# Matching a wanted minimum optical phonon frequency within a set of crystals of space group F222

The task is to find, among 11 crystals of space group F222, one whose minimum optical phonon frequency is 128.31 cm⁻¹, within 4.00 cm⁻¹. Candidates are calculated one after another with PET-OMAD-S in UPET.

The table below lists the volume per atom for each candidate, taken from earlier calculations.

\begin{tabular}{lr}
\hline
candidate & volume per atom (Å³) \\
\hline
Sr10Si3Ge3 & 31.3 \\
TaNbSi4 & 14.4 \\
HfTiSi4 & 14.9 \\
ZrTaSi4 & 15.2 \\
ScTaIn2As2 & 18.9 \\
ZrHfSi4 & 16.0 \\
HfTiSi2Ge2 & 15.7 \\
TiNbGe4 & 15.7 \\
HfTaSi4 & 15.0 \\
ScTaCd2As2 & 18.4 \\
ScNbSn4 & 21.3 \\
\hline
\end{tabular}

We choose candidates with one rule in mind: in earlier results for crystals of space group F222, those with a larger volume per atom mostly had a lower minimum optical phonon frequency.

We start with ZrTaSi4. Its minimum optical phonon frequency comes out as 146.96 cm⁻¹. The last value is too high. A larger volume per atom points to ZrHfSi4, at 16.0 Å³, which gives 127.87 cm⁻¹. The result is close enough to 128.31 cm⁻¹, so we have found the crystal we were after.